At which share of Se replaced by S does the mean nearest-neighbour distance of Pt2TeSe3 (single layer) reach 2.4632 Å, within 0.0030 Å? We answer this with calculations using PBE+D3(BJ) in GPAW. Runs are available at 0, 16.7, 50, 83.3 and 100 % and at no other settings.

We start at 50 % and get 2.4906 Å.
The value is above the target, but a single run does not show the direction. A second run at 0 % gives 2.5622 Å.
A straight line through the last two runs reaches the target at about 69 %. The nearest available setting is 83.3 %, which gives 2.4720 Å.
We moved in the right direction, just not far enough. At 100 % we get 2.4648 Å.
This lies within the tolerance, so we are done.